The question addressed here is at which strain along [010] under uniaxial stress the Fermi velocity of AlCuAgPt (Pmmm) reaches 7.763 ×10⁵ m/s, within 0.007 ×10⁵ m/s, and it is answered by r2SCAN calculations in VASP 6.6.1. Calculations are available only at -1, -0.5, 0, +0.5 and +1 %, so the answer can be given only in terms of these settings.

Starting at 0 %, the first run returns 7.750 ×10⁵ m/s. The result falls short of the target, and because one run gives no indication of direction, a second run at -0.5 % is needed. It returns 7.718 ×10⁵ m/s.

The direction of the last step was wrong, and the search accordingly moves to +0.5 %, on the other side, where the result is 7.783 ×10⁵ m/s. At this point the search stops without success. The results for 0 % and +0.5 % enclose the target of 7.763 ×10⁵ m/s, yet these neighbouring settings both miss the tolerance. Of the two, 0 % comes closest with 7.750 ×10⁵ m/s, and a linear estimate between them puts the target at approximately +0.20 %.